Among 8 crystals of space group R-3 that contain nickel, find one with a Young's modulus of 198.1 GPa (tolerance 3.0 GPa). Calculations: PBEsol in the unnamed code, one candidate per run.

The mean nearest-neighbour distance of every candidate is already known from previous calculations:

```
candidate  mean nearest-neighbour distance (Å)
La2MnNiO6                               2.0102
AlGa8Ni6                                2.4133
MgNiO3                                  1.8869
NiPt3As8                                2.4149
Ni3PtAs8                                2.3777
MnNiF6                                  1.8387
Y2ZnNiO6                                1.9525
MnNiC2O6                                1.4537
```

Earlier results for crystals of space group R-3 that contain nickel show that a larger mean nearest-neighbour distance mostly goes with a higher Young's modulus, which guides the choice here.

Starting with NiPt3As8: 214.6 GPa.

Too high. A smaller mean nearest-neighbour distance should help, so Ni3PtAs8 (2.3777 Å) comes next and yields 184.1 GPa.

As the value fell short of the target, AlGa8Ni6, whose mean nearest-neighbour distance is larger at 2.4133 Å, was calculated next and gave 196.2 GPa.

So this one matches 198.1 GPa, and the search ends here.